The goal is a volume per atom of 27.043 Å³ for In4Sb2PN (R3m), within 0.100 Å³. We change the biaxial strain in the (0001) plane and calculate the volume per atom with PBEsol, using VASP 6.6.1. You can run the calculation at -3, -1.5, 0, +1.5 and +3 %, but at no other setting.

At +1.5 %, the first run gives 27.518 Å³. The current value is too high. Because stretching a crystal usually gives it more volume, the next setting is 0 %. This run gives 26.994 Å³. This is within the tolerance, so the search ends. Between the runs, interpolation gives exactly 27.043 Å³ at about +0.14 %.